For MgPbS2 (Pmmn), the strain along [100] under uniaxial stress is sought at which the band gap equals 1.124 eV, within 0.009 eV. Calculations with PBEsol, carried out in Quantum ESPRESSO 7.5, provide the answer. The available settings are restricted to -2, -1, 0, +1 and +2 %, and no intermediate values can be computed.

The search begins at 0 %, where the value obtained is 1.053 eV. This is too low. Since a single run does not show in which direction to proceed, a second run is made at -2 %. It gives 0.957 eV. The preceding step led away from the target. At +1 %, on the other side, the value obtained is 1.099 eV. Since the last result approached the target without reaching it, the setting is moved further on, to +2 %, yielding 1.143 eV. Between the adjacent settings +1 % and +2 % the result passes the target of 1.124 eV, yet neither falls within the tolerance. Interpolating linearly gives about +1.6 % as the point where the target would be reached. Of the two, +2 % comes closest, at 1.143 eV.

A complete list of the runs, arranged in the order in which they were made, is given below.

```
strain (%)	band gap (eV)
0	1.053
-2	0.957
1	1.099
2	1.143
```